## Screening crystals of four elements for a target maximum zone-centre phonon frequency without LO shift

Which of these 10 crystals of four elements has a maximum zone-centre phonon frequency without LO shift of 745.89 cm⁻¹, within 20.00 cm⁻¹? I calculated the maximum zone-centre phonon frequency without LO shift one candidate at a time with r2SCAN in the unnamed plane-wave code. Earlier calculations give the mean nearest-neighbour distance of every candidate, listed below.

| candidate | mean nearest-neighbour distance (Å) |
|---|---|
| ZrHfCO (P4/mmm) | 2.29 |
| Y2SiGeO7 (Cm) | 1.78 |
| Ga3InBSb5 (R3m) | 2.57 |
| B5SbAsP3 (R3m) | 2.00 |
| AlAgSiS4 (I-4) | 2.21 |
| YScV2O8 (I-4) | 1.82 |
| Y2Sc5GaN8 (P4/mmm) | 2.22 |
| ZnAlSbTe (R3m) | 2.64 |
| Mg3Zn2Hg3Se8 (Cmm2) | 2.53 |
| Sc3AgAs2Se2 (P-4m2) | 2.61 |

The choice leans on earlier results for crystals of four elements, where a larger mean nearest-neighbour distance has mostly meant a lower maximum zone-centre phonon frequency without LO shift. I started with Sc3AgAs2Se2, which gives a maximum zone-centre phonon frequency without LO shift of 290.43 cm⁻¹. The result is below the target, so the next candidate should have a smaller mean nearest-neighbour distance. B5SbAsP3 has 2.00 Å and comes out at 793.94 cm⁻¹. That's too high, so next is a crystal with a larger mean nearest-neighbour distance: AlAgSiS4, at 2.21 Å. It gives 524.25 cm⁻¹. Nothing found after three runs. The goal was 745.89 cm⁻¹, and the results point to a mean nearest-neighbour distance somewhere between 2.00 Å and 2.21 Å. No candidate left to try sits in that range. The nearest value came from B5SbAsP3, with 793.94 cm⁻¹.